PBE calculations in GPAW 26.7.0 are used to find at which pressure the volume per atom of WMoO6 (P4/mmm) equals 13.415 Å³, within 0.030 Å³. The accessible settings are limited to 0, 3, 6 and 9 GPa, and no intermediate values can be run.

Starting at 0 GPa, the result is 13.941 Å³.

Physically, pressure lowers the volume per atom. The value so far being too high, the next run uses 3 GPa and produces 13.756 Å³.

A straight line through the last two runs reaches the target at about 8.5 GPa. The nearest available setting is 9 GPa, which gives 13.422 Å³.

That result lies within the tolerance, so the search stops here after three runs.